Which biaxial strain in the (0001) plane gives Al2GaAsP2 (P3m1) the wanted minimum direct gap

Which biaxial strain in the (0001) plane puts the minimum direct gap of Al2GaAsP2 (P3m1) at 2.55 eV, allowing 0.04 eV either way? Runs with GLLB-SC in GPAW provide the answer. The geometries used here were relaxed in advance with PBEsol. The calculations could be run only at 0, +1, +2 and +3 %.

The search begins at 0 %, which gives 2.68 eV. The first result, from an end of the range, was too high. All remaining settings lie on one side of it. The next choice is +2 %. That run returns 2.18 eV. The target lies between the results at 0 % and +2 %. So the next run is at +1 %, between the two. It gives 2.52 eV. The value falls within the tolerance. With three runs, the search is complete.